## The maximum atomic spin moment of TiCrCN (Cm) as a function of biaxial strain in the (001) plane

At which biaxial strain in the (001) plane does the maximum atomic spin moment of TiCrCN (Cm) come to 1.59 μB, within 0.01 μB? We answer this with PBEsol calculations in Quantum ESPRESSO 7.5. Runs are available at 0, +1, +2 and +3 % and at no other setting.

The search begins at +3 %, which gives 1.65 μB.

The opening run at the edge of the range returns a value above the target. That leaves settings on one side only, and +2 % comes next, with a result of 1.60 μB. That meets the target of 1.59 μB within the tolerance, and the search stops after two runs.